Target mean nearest-neighbour distance within crystals of space group I-4

Which of these 11 crystals of space group I-4 has a mean nearest-neighbour distance of 2.2161 Å, give or take 0.0200 Å? We work through them one by one with r2SCAN runs in GPAW.

Here is the mean atomic mass for every candidate, known before the search:

| candidate | mean atomic mass (u) |
|---|---|
| Ga2HgTe4 | 121.49 |
| Ga2HgS4 | 66.90 |
| ZnHg4Te4Se | 145.71 |
| Hg2GeSnAs4 | 111.53 |
| GaInCdSe4 | 87.55 |
| Pd3As | 98.55 |
| Ga2HgSe4 | 93.70 |
| Na2HgI4 | 107.74 |
| ZnCdPb2As4 | 111.48 |
| LaScTaNbO8 | 48.81 |
| AlCdCuHgSe4 | 89.93 |

The choice is guided by earlier results for crystals of space group I-4, where a higher mean atomic mass mostly came with a larger mean nearest-neighbour distance. We started with Ga2HgSe4. Its mean nearest-neighbour distance comes out at 2.4625 Å. Since the value exceeds the target, the next candidate is LaScTaNbO8, whose mean atomic mass is lower at 48.81 u. Its result is 1.9517 Å. A straight line through the last two results puts the target at a mean atomic mass of about 72.05 u. Of those left, Ga2HgS4 (66.90 u) is closest, and it gives 2.3364 Å. After three runs, the search ends without a suitable crystal. By the guiding rule and what we've computed, its mean atomic mass should lie between 48.81 u and 66.90 u. No untried candidate does. The best we got was 2.3364 Å, for Ga2HgS4.